The question is at which thickness of a film with (010) faces the minimum direct gap of SrW2O6 (C2/m) reaches 3.149 eV, within 0.070 eV. I answer it with r2SCAN calculations in the unnamed plane-wave code. The available runs cover 4.4, 8.8, 13.2 and 17.6 Å, with nothing in between.

I start at 13.2 Å and get 1.784 eV. That falls short of the target, but one run alone does not show which way to go. At 8.8 Å I get 2.022 eV. The value moves toward the target without reaching it, so I go on to 4.4 Å and get 3.190 eV. That result is close enough to 3.149 eV, and the search ends after three runs.